What we set out to find was the biaxial strain in the (001) plane that brought the mean nearest-neighbour distance of TiSiO4 (C2) to 1.6572 Å within 0.0006 Å, using rigid-ion Morse calculations in LAMMPS. Only the settings -1, 0, +1 and +2 % are admissible for the calculations.

We started at 0 % and got 1.6521 Å.

Since stretching a crystal usually moves its atoms apart, and our value was too low, we went to +1 % next. It came out at 1.6568 Å. That fell inside the tolerance, and we were done after two runs.